# Screening crystals of space group P-6m2 that contain sulfur by density

Among 9 crystals of space group P-6m2 that contain sulfur, we look for one with a density of 6.612 g/cm³ within 0.080 g/cm³, calculating the density with rev-vdW-DF2 in VASP for one candidate at a time. The table below lists the known mean atomic mass of every candidate.

```
candidate,mean atomic mass (u)
NbWS4,67.5
TaWS4,82.2
Nb3ReS8,60.1
Ni2SeSO,48.9
HfMoTe2S2,99.0
InS,73.4
VWS4,60.5
TaW2SnS8,77.0
TiWMo2S8,56.7
```

Earlier results for crystals of space group P-6m2 that contain sulfur show that those with a higher mean atomic mass mostly have a higher density. This guides the choice of candidates.

Our first calculation, for TaWS4, gives a density of 7.318 g/cm³. To bring the result down, we take a crystal with a lower mean atomic mass, namely InS at 73.4 u. Its result is 4.588 g/cm³. A linear estimate from the last two results places the target near a mean atomic mass of 79.9 u. The nearest remaining candidate is TaW2SnS8 (77.0 u), which yields 6.609 g/cm³. The value lies within the tolerance, so this is the crystal in question and no further candidates need checking.